This search goes through 11 crystals of space group Pmm2 that contain carbon one at a time, calculating the longitudinal speed of sound with MACE-MPA-0 in MACE, until one reaches 6.023 km/s within 0.100 km/s. The mean nearest-neighbour distance of each candidate is already known from earlier calculations:

| candidate | mean nearest-neighbour distance (Å) |
|---|---|
| VWCN | 2.12 |
| Hf2Ti2CN3 | 2.18 |
| NbVCN | 2.15 |
| Ti2SiC | 2.28 |
| TiWC2 | 2.18 |
| Ta2WMoC4 | 2.22 |
| Ta2SiC | 2.36 |
| NbCrSiC | 2.22 |
| Si2Ge3SnPbC | 2.24 |
| Si3GeSnC3 | 1.98 |
| VWC2 | 2.14 |

The choice is guided by earlier results for crystals of space group Pmm2 that contain carbon: in these, a larger mean nearest-neighbour distance usually comes with a lower longitudinal speed of sound. For Ta2SiC, the first candidate, the longitudinal speed of sound is 4.692 km/s. Too low. A smaller mean nearest-neighbour distance should help, so Ti2SiC (2.28 Å) comes next, giving 5.979 km/s. This is the crystal sought, so the search ends here.